Searching point defects in crystals that contain silicon for a target maximum gap near the Fermi level

Which of 11 point defects in crystals that contain silicon has a maximum gap near the Fermi level of 3.79 eV, within 0.08 eV? Each candidate is calculated in turn. The calculations use r2SCAN in VASP 6.6.1. Each candidate already has a calculated distance to the site's neighbours. The values are as follows.

```
candidate  crystal structure                      defect  mean distance to neighbours (Å)
Si7Sn                  P-43m  Ga-doped, cell of 32 atoms                             2.42
ZrSiC2                P6_3mc                       25% N                             1.99
Si2GeSn                  R3m  As-doped, cell of 28 atoms                             2.44
SiGe                    P3m1  As-doped, cell of 24 atoms                             2.47
Si5SnN8                   Pm                     6.25% O                             1.68
FeSi                   P2_13  Ge-doped, cell of 32 atoms                             2.56
Zr3Si5C8                 P-4  Sb-doped, cell of 32 atoms                             2.17
Si3N4                  I-43d                     12.5% O                             1.81
SiGe3O8                   P2  Sb-doped, cell of 24 atoms                             2.06
SiSn                     R3m  Bi-doped, cell of 30 atoms                             2.79
Si7Ge                  P-43m  Sb-doped, cell of 32 atoms                             2.57
```

Among point defects in crystals that contain silicon, a larger distance to the site's neighbours mostly goes with a smaller maximum gap near the Fermi level. Earlier results show this. The choice of candidate follows from it. The first candidate is As-doped SiGe. Its maximum gap near the Fermi level comes out at 0.48 eV. This lies below the target. The search moves to a smaller distance to the site's neighbours. The candidate is Si3N4 with 12.5% O (1.81 Å), and it gives 3.78 eV. The match is found. The search ends here, after two runs.